Which biaxial strain in the (10-10) plane gives SiO2 (P6_222) a minimum direct gap of 5.422 eV? A deviation of up to 0.020 eV is accepted. The minimum direct gap is calculated with PBEsol in GPAW. Calculations can be done for -2.4, -1.2, 0, +1.2 and +2.4 % and for no other setting.

A first calculation at 0 % gives 5.654 eV. The value is too high. One run cannot tell the direction. We try +1.2 % next and get 5.555 eV. A straight line through the last two results points to +2.8 %. The nearest setting we can use is +2.4 %. It gives 5.423 eV. That is within the tolerance, so no further run is needed. Total: three runs.